Finding the strain along [010] under uniaxial stress that gives Ta2O5 (Cmmm) a target minimum direct gap

The aim is to find the strain along [010] under uniaxial stress that brings the minimum direct gap of Ta2O5 (Cmmm) to 2.57 eV, with a tolerance of 0.01 eV. Runs were done with LDA in GPAW. Geometries were taken from a previous relaxation with PBE. It should be kept in mind that calculations are possible at -2, -1, 0, +1 and +2 % and at no other settings.

The first run, at 0 %, gives 2.67 eV.
The value is above the target. Since a single run does not show which way to go, a second one was made at -1 %, giving 2.62 eV.
A straight line through the last two runs reaches the target at about -2.0 %. The nearest available setting is -2 %, which gives 2.57 eV.
That lies within the tolerance, and no further runs were needed.